The task is to find which of 12 crystals of space group C2/m has a formation energy of -0.673 eV/atom, within 0.070 eV/atom. We shall calculate the formation energy with SevenNet-0 in SevenNet 0.13.0, taking one candidate after another.

The table below lists the mean nearest-neighbour distance of each candidate, taken from earlier calculations.

```json
[
  {"candidate": "Mg5HgO6", "mean nearest-neighbour distance (Å)": 2.1275},
  {"candidate": "TiTa4WC6", "mean nearest-neighbour distance (Å)": 2.2104},
  {"candidate": "Mn4AlGaB4", "mean nearest-neighbour distance (Å)": 2.0047},
  {"candidate": "Ga2In2SiO8", "mean nearest-neighbour distance (Å)": 1.8663},
  {"candidate": "Hf2TaWC4", "mean nearest-neighbour distance (Å)": 2.2376},
  {"candidate": "FeCo4", "mean nearest-neighbour distance (Å)": 2.4700},
  {"candidate": "LiCuAgSe2", "mean nearest-neighbour distance (Å)": 2.5713},
  {"candidate": "TaNb4Ru5", "mean nearest-neighbour distance (Å)": 2.6812},
  {"candidate": "FePt3", "mean nearest-neighbour distance (Å)": 2.6708},
  {"candidate": "Cd2Pb3Te2Se3", "mean nearest-neighbour distance (Å)": 2.9186},
  {"candidate": "TaP2", "mean nearest-neighbour distance (Å)": 2.4771},
  {"candidate": "CdSnO3", "mean nearest-neighbour distance (Å)": 2.0696}
]
```

A helpful pattern from earlier results on crystals of space group C2/m is that a larger mean nearest-neighbour distance usually comes with a higher formation energy. We follow it when choosing.

Our first calculation is for Ga2In2SiO8, and it gives -1.905 eV/atom.

Since the value is too low, we look for a larger mean nearest-neighbour distance. FeCo4 has 2.4700 Å, and its result is -0.016 eV/atom.

A straight line through the last two results puts the target at a mean nearest-neighbour distance of about 2.2600 Å. Of the crystals left, Hf2TaWC4 comes nearest, with 2.2376 Å, and it gives -0.666 eV/atom.

This is within the tolerance, so this crystal is the one we were looking for.